## Using the biaxial strain in the (100) plane to bring the mean nearest-neighbour distance of Ca4BiPO (I4mm) to a chosen value

We used UPET with PET-MAD-S 1.6 to work out which biaxial strain in the (100) plane gave Ca4BiPO (I4mm) a mean nearest-neighbour distance of 2.605 Å, allowing 0.001 Å either way. Only the settings -0.5, 0, +0.5 and +1 % are admissible for the calculations.

To begin with we ran at 0 %, and the result was 2.596 Å. Since stretching a crystal usually moves its atoms apart, and our value was too low, we went to +1 % next. It came out at 2.605 Å. This was close enough to 2.605 Å, so no further runs were needed.